Band gap across crystals that contain tin and the search for a target value

Using LDA+U in GPAW, the band gap of 10 crystals that contain tin is calculated one at a time until one comes to 2.75 eV, within 0.04 eV. I should mention that the geometries were relaxed with PBEsol before these calculations were done.

Below, each candidate is listed with its mean atomic mass, which was known beforehand.

```
candidate	structure	mean atomic mass (u)
InCuSnO4	Pmc2_1	51.6
Cu4SiSnO8	I-4	37.8
Mg4SiSnO8	I-4	26.6
In2NiSnO6	P-6m2	50.3
In2CuSnO6	P-6m2	50.8
SnO2	rutile	50.2
SnSiO3	R3m	39.0
Cd4SiSnO8	I-4	51.7
In2CdSnO6	P-6m2	55.7
InHgSnO4	Pmc2_1	71.2
```

What helps here is that, for crystals that contain tin, earlier results show a higher mean atomic mass mostly going with a smaller band gap. I picked candidates on that basis. I started with In2CdSnO6, which gave 0.00 eV. Since the result is below the target, I moved to a lower mean atomic mass and took Mg4SiSnO8 (26.6 u), which gave 2.73 eV. That matches the target of 2.75 eV within the tolerance, so this is the crystal I was looking for. It took two runs to find it.